**Determination of the biaxial strain in the (001) plane that sets the minimum direct gap of In2TeSe (Cm)**

Question: at which biaxial strain in the (001) plane does the minimum direct gap of In2TeSe (Cm) reach 0.415 eV, within 0.030 eV? Calculations with PBE+D3(BJ) in GPAW are used to answer it. Runs are possible only at the following settings: -3.6, -2.4, -1.2 and 0 %.

The search starts at 0 %, which gives 0.217 eV.

Because the starting setting lies at the edge of the range and its result is too low, the remaining settings all lie on one side. Of these, -1.2 % is run next and yields 0.414 eV. With this result inside the tolerance of the target, the search is complete.